## Biaxial strain in the (001) plane needed for a given minimum direct gap in MgZn4CdO6 (P2/m)

Which biaxial strain in the (001) plane gives MgZn4CdO6 (P2/m) a minimum direct gap of 2.796 eV, within 0.009 eV? Runs with HSE06@PBE in GPAW settle it. The crystal structures were relaxed beforehand with r2SCAN. Runs are possible only at the following settings: -1.6, -0.8, 0, +0.8 and +1.6 %.

A run at 0 % yields 2.706 eV.
This falls short of the target. To find the direction, a second run is made at -1.6 %. The result is 2.791 eV.
This is within the tolerance of the target, so the search ends.